For GaN (wurtzite) we seek the share of N replaced by As that brings its Young's modulus to 117.4 GPa, allowing a tolerance of 6.0 GPa. The calculations are run with r2SCAN in VASP. The calculations can be carried out only at the following settings: 0, 16.7, 66.7, 83.3 and 100 %.

Starting at 83.3 %, the result is 130.6 GPa. This is too high, and a single run cannot tell us which way to go, so a second run is made at 66.7 %. It gives 152.4 GPa.

Drawing a straight line through the two most recent results, we expect the target near 93 %. We therefore run at 100 %, the closest setting to hand, and obtain 115.5 GPa. This meets the target of 117.4 GPa within the tolerance, and the search ends after three runs.